This experiment searches 11 crystals of two elements for a Young's modulus of 44 GPa, allowing 7 GPa either way. Each candidate is calculated separately with PET-OMat-S, using UPET 0.3.1.

The table below summarises the mean nearest-neighbour distance for each candidate, taken from earlier calculations.

```json
[
  {"candidate": "MnHg", "structure": "CsCl type", "mean nearest-neighbour distance (Å)": 2.8850},
  {"candidate": "PtPb", "structure": "NiAs type", "mean nearest-neighbour distance (Å)": 2.8294},
  {"candidate": "Si7C", "structure": "Amm2", "mean nearest-neighbour distance (Å)": 2.1483},
  {"candidate": "Cd3Ni", "structure": "Cu3Au type", "mean nearest-neighbour distance (Å)": 2.9527},
  {"candidate": "Co7Rh", "structure": "Fmmm", "mean nearest-neighbour distance (Å)": 2.4682},
  {"candidate": "LaSc7", "structure": "P-6m2", "mean nearest-neighbour distance (Å)": 3.2793},
  {"candidate": "YSi2", "structure": "P6/mmm", "mean nearest-neighbour distance (Å)": 2.6087},
  {"candidate": "Al2Ni", "structure": "antifluorite", "mean nearest-neighbour distance (Å)": 2.4578},
  {"candidate": "TaMo2", "structure": "CdI2 type", "mean nearest-neighbour distance (Å)": 2.7598},
  {"candidate": "Fe3Au", "structure": "Cu3Au type", "mean nearest-neighbour distance (Å)": 2.6660},
  {"candidate": "Cr2Si", "structure": "P-3m1", "mean nearest-neighbour distance (Å)": 2.4543}
]
```

A guide for the search comes from earlier results for crystals of two elements. Within this group, a larger mean nearest-neighbour distance mostly goes with a lower Young's modulus.

The first run is for Co7Rh and gives 222 GPa. The value is too high, so the search turns to a larger mean nearest-neighbour distance: Cd3Ni, at 2.9527 Å, gives 44 GPa. The deviation is within the tolerance. The crystal sought has therefore been found after two runs.